GaAlP2 (P-4m2): setting minimum direct gap by biaxial strain in the (001) plane

GaAlP2 (P-4m2): the biaxial strain in the (001) plane that gives a minimum direct gap of 1.660 eV within 0.008 eV is sought. Each run uses RPBE in GPAW. Runs are possible only at 0, +0.5, +1 and +1.5 %.

The first calculation, at 0 %, returns 1.767 eV. Too high on the first run, which already used an extreme setting. The search can only continue on the opposite side. +0.5 % gives 1.721 eV.

Drawing a line through the last two results gives about +1.16 %. At +1 % the result is 1.665 eV. This result is close enough to 1.660 eV, and the search ends.